Finding a target electron affinity in films with (100) faces that contain oxygen

The task is to find, among 10 films with (100) faces that contain oxygen, a crystal with an electron affinity of 4.9 eV, give or take 0.1 eV. We compute the candidates one by one with PBE in VASP 6.6.1. The structures were relaxed beforehand with PBEsol.

Earlier calculations provide the following values of band gap for the candidates.

| candidate | crystal structure | film | band gap (eV) |
|---|---|---|---|
| GaInO3(100) | C2/m | 19.0 Å | 1.808 |
| SrTiO3(100) | I4/mcm | 5.5 Å | 3.174 |
| SiO2(100) | rutile | 10.5 Å | 4.719 |
| HfSiO4(100) | Pmn2_1 | 8.9 Å | 3.092 |
| HfTiO4(100) | C2/m | 5.0 Å | 2.695 |
| PbO2(100) | Pbcn | 10.1 Å | 0.203 |
| InHO2(100) | Pmn2_1 | 6.6 Å | 1.816 |
| HgSO4(100) | Pmn2_1 | 13.1 Å | 1.590 |
| HfSnO4(100) | Cmmm | 13.6 Å | 1.510 |
| Mg5Zn2O7(100) | C2/m | 9.4 Å | 2.031 |

Earlier results for films with (100) faces that contain oxygen show that a larger band gap mostly goes with a smaller electron affinity. This guides the choice.

We calculate HfTiO4(100) first and get 3.2 eV. The value is below the target. We move to a smaller band gap and try HfSnO4(100) (1.510 eV), which gives 6.0 eV. A straight line through the last two results puts the target at a band gap of about 1.976 eV. Of the remaining crystals, Mg5Zn2O7(100) comes nearest (2.031 eV). It gives 2.6 eV. From the last two results, a straight line gives about 1.679 eV for the band gap. We take HgSO4(100) (1.590 eV) and get 5.9 eV. Fitting a straight line to the last two results points to about 1.724 eV in band gap. Among those left, GaInO3(100) is nearest with 1.808 eV. Its result is 4.8 eV. The result meets the target of 4.9 eV, so this is our crystal.